### Selection from films with (110) faces that contain fluorine for a given surface energy

Search among 8 films with (110) faces that contain fluorine for a surface energy of 0.082 J/m² within 0.010 J/m², calculating one candidate at a time with PBE in GPAW. Earlier calculations give the mean nearest-neighbour distance of each candidate:

```
candidate       crystal structure    film  mean nearest-neighbour distance (Å)
CsRbClF(110)                 P4mm   6.3 Å                                2.825
PtF4(110)                    Fdd2  10.1 Å                                1.924
Cs2ScInF6(110)              Fm-3m  10.0 Å                                2.287
Na2ClF(110)                P4/mmm   5.3 Å                                2.436
ZnF2(110)                  rutile  10.2 Å                                2.014
Cs2GeF6(110)                Fm-3m   6.5 Å                                2.114
KNaGeF6(110)                F-43m   5.9 Å                                1.966
Pb2ClOF(110)                 Cmme   8.0 Å                                2.400
```

Earlier results for films with (110) faces that contain fluorine show that those with a larger mean nearest-neighbour distance mostly have a lower surface energy. This guides the choice.

ZnF2(110) first: 0.399 J/m².

This is too high, so a crystal with a larger mean nearest-neighbour distance is taken next: Na2ClF(110), whose mean nearest-neighbour distance is 2.436 Å. It gives 0.079 J/m².

0.079 J/m² for Na2ClF(110) meets the target of 0.082 J/m², after two runs.